The question is at which biaxial strain in its plane the minimum direct gap of MoSeS (single layer) reaches 1.71 eV, to within 0.02 eV. Calculations with Quantum ESPRESSO 7.5 at the PBEsol level are used to answer it. Calculations are, however, available only at 0, +1, +2 and +3 %, so the answer must be drawn from these settings alone.

Starting at +1 %, one obtains 1.60 eV. The result lies below the target, but one run cannot indicate the direction to move. A second run at +2 % gives 1.49 eV. Taking the last two results to lie on a straight line gives an estimate of about 0.0 %, and the run is made at the nearest available setting, 0 %. It gives 1.71 eV. As this is within the tolerance of the target, the search is complete, having required three runs in all.